Suppose we need a crystal with a band gap of 0.44 eV, within 0.05 eV, and we have 10 crystals that contain silicon to choose from. The band gap is calculated with r2SCAN in GPAW 26.7.0, one candidate at a time. Before these calculations, the crystal structures had already been relaxed with a different method, PBE. For each candidate the mean atomic mass is known in advance, as the following table shows.

| candidate | mean atomic mass (u) |
|---|---|
| W2MoSi5Ge (Cm) | 75.2 |
| Ru4SiGe3 (R3) | 81.3 |
| SiGePbS6 (P2) | 55.6 |
| MoSi2 (I4/mmm) | 50.7 |
| ScVSiGe (P2_1) | 49.2 |
| SiGe3 (P6_3mc) | 61.5 |
| NbSi2BiO8 (I-4m2) | 40.5 |
| Ru5Si3 (P6_3/mcm) | 73.7 |
| ZrTaSi2 (Pmmm) | 82.1 |
| SiO2 (P6_3/mmc) | 20.0 |

For crystals that contain silicon, earlier results suggest that a higher mean atomic mass usually goes together with a smaller band gap. This gives us a useful hint about which candidate to try next. Our first choice is W2MoSi5Ge. Its band gap turns out to be 0.00 eV. This is too low, so we next try a crystal with a lower mean atomic mass: Ru5Si3, whose mean atomic mass is 73.7 u. It gives 0.00 eV. That falls short of the target, so we move to a lower mean atomic mass and calculate SiGe3 (61.5 u). The result is 0.35 eV. Estimate by straight line: mean atomic mass ≈ 58.4 u. Next SiGePbS6 (55.6 u): 0.45 eV. That is close enough to 0.44 eV, which makes this crystal the one we wanted. We needed four runs to find it.